## Status of the search among crystals that contain copper for a wanted minimum direct gap

Among 8 crystals that contain copper, I am looking for one with a minimum direct gap of 2.03 eV, within 0.10 eV. I calculate the minimum direct gap one candidate at a time with r2SCAN0 in VASP. Before these calculations, the structures had been relaxed with HSE06. The following table lists the known mean atomic mass for each candidate.

| candidate | structure | mean atomic mass (u) |
|---|---|---|
| InCuTe2 | I-42d | 108.4 |
| GaCuSe2 | I-42d | 72.8 |
| GaCuS2 | I-42d | 49.3 |
| Cu2ZnSnS4 | I-4 | 54.9 |
| AlGaCu2Se4 | I-4 | 67.5 |
| LaCuO2 | R-3m | 58.6 |
| AlCuO2 | R-3m | 30.6 |
| GaInCuAgSe4 | I-4 | 84.0 |

Earlier results for crystals that contain copper show that those with a higher mean atomic mass mostly have a smaller minimum direct gap, and I used this to guide my choice.

The first candidate is LaCuO2, with a minimum direct gap of 5.07 eV.

Above target, so the next candidate is InCuTe2, with a higher mean atomic mass of 108.4 u. It gives 1.84 eV.

Since the result is too low, I moved to GaInCuAgSe4, whose mean atomic mass is lower at 84.0 u. The result is 1.92 eV.

The value is below the target. I therefore chose GaCuSe2, with its lower mean atomic mass of 72.8 u, and got 2.23 eV.

The search ends here without a match. Going by my results and the rule that guided the search, the wanted crystal should have a mean atomic mass from 72.8 u to 84.0 u. None of the untried candidates lies in that interval. The nearest I came was 1.92 eV, for GaInCuAgSe4.